Goal: a volume per atom of 11.8 Å³, with a tolerance of 0.6 Å³. Candidates: 9 crystals of space group Im-3m. Method: PBE in the unnamed code, one crystal per run. Each candidate comes with a known mean atomic mass, as follows:

```
candidate,mean atomic mass (u)
In7Mo,112
YSc3Cu4,60
InSb7,121
AlFe3Co4,54
Au3W5,189
La4Mg3Zn,87
Fe4Co3Ni,57
Al4CoRu3,59
Al3Ru4Ge,70
```

The choice rests on earlier results for crystals of space group Im-3m. There, the volume per atom is mostly larger where the mean atomic mass is higher.

First up: Al4CoRu3. Result: 13.1 Å³.

Above target, so AlFe3Co4 is chosen for its lower mean atomic mass of 54 u. It yields 11.6 Å³.

Done in two runs: this crystal is the one that was looked for.